I need the strain along [010] under uniaxial stress at which TaNbO5 (Pmn2_1) has a band gap of 2.04 eV, with a tolerance of 0.01 eV. To find it I ran LDA calculations in Quantum ESPRESSO 7.5 at several settings. For this check, calculations are possible at -1, -0.5, 0, +0.5 and +1 % only, and I cannot add intermediate settings.

A first calculation at 0 % yields 1.98 eV.

The result lies below the target. To see which way the value moves, I made a second run at -0.5 %. It comes out at 1.92 eV.

A straight line through the last two runs reaches the target at about +0.50 %. The nearest available setting is +0.5 %, which gives 2.04 eV.

That is within tolerance, so I stopped there.